### Finding the biaxial strain in the (0001) plane at which RbLaF4 (R-3m) reaches a given volume per atom

At which biaxial strain in the (0001) plane does the volume per atom of RbLaF4 (R-3m) reach 17.65 Å³, within 0.02 Å³? Calculations with LDA in VASP answer this. The possible settings are -0.8, 0, +0.8 and +1.6 %, and no others.

A first calculation at −0.8 % yields 17.48 Å³.

The current value is too low. Stretching a crystal usually gives it more volume, so 0 % is the next choice, and it gives 17.64 Å³.

That matches 17.65 Å³ within tolerance, so the search stops here, after two runs.